Target: a volume per atom of 19.46 Å³ for MoSe2 (P6_3/mmc), within 0.05 Å³. Setting to vary: biaxial strain in the (0001) plane. Each value is calculated with PBE+D3(BJ) in the unnamed plane-wave code. Runs are possible only at -1.6, -0.8, 0, +0.8 and +1.6 %.

First run: 0 %. Result: 19.74 Å³.
The current result is too high. We know that stretching a crystal usually gives it more volume. So we move to -1.6 %. The result there is 19.24 Å³.
A straight line through the last two runs reaches the target at about -0.90 %. The nearest available setting is -0.8 %. It gives 19.49 Å³.
This meets the target of 19.46 Å³. The search took three runs.